The task is to find the share of Pb replaced by Sn that gives Pb (fcc) a maximum zone-centre vibration frequency of 58.7 cm⁻¹ within 2.0 cm⁻¹. Each run is a PET-OMAD-S calculation in UPET. Calculations can only be done at 0, 25, 50 and 75 %.

I started at 75 %, which gives 89.0 cm⁻¹. The opening run was at the limit of the settings and gave too high a value. All other settings are therefore on the same side, and 50 % came next. It returned 80.9 cm⁻¹. That moved toward the target without reaching it, so the next run is at 25 %. It gives 67.6 cm⁻¹. A linear estimate from the last two points puts the target near 8 %. The closest setting that can be run is 0 %, and it gives 59.0 cm⁻¹. That result is within the tolerance of the target, which ends the search.